Here is how I found the pressure at which Cd (hcp) has a density of 10.9 g/cm³, to within 0.1 g/cm³. All runs were done with PBE in the unnamed code. Runs are possible only at -2, -1, 0, 0.9, 2.1, 4.5, 9, 15, 22.5 and 30 GPa, so that is the set of settings to choose from.

My starting point was 0 GPa, and the result there was 8.1 g/cm³. Since the value was too low and pressure raises the density, the sensible next step was 0.9 GPa. It gave 8.3 g/cm³. From a linear estimate based on the last two runs, the target should lie near 12.60 GPa, so I went to the nearest available setting, 15 GPa, and got 10.1 g/cm³. A linear estimate from the last two runs gives roughly 21.27 GPa, and since 22.5 GPa is the nearest available setting, I ran that and obtained 10.6 g/cm³. A straight line through the last two runs reaches the target at about 27.00 GPa, and the nearest setting available is 30 GPa, which gave 11.1 g/cm³. The search ended without a match. The target of 10.9 g/cm³ lies between the results for the neighbouring settings 22.5 GPa and 30 GPa, but neither comes within the tolerance. 30 GPa is the closer one, giving 11.1 g/cm³. Interpolating linearly between the two, the target would be reached at about 27.00 GPa.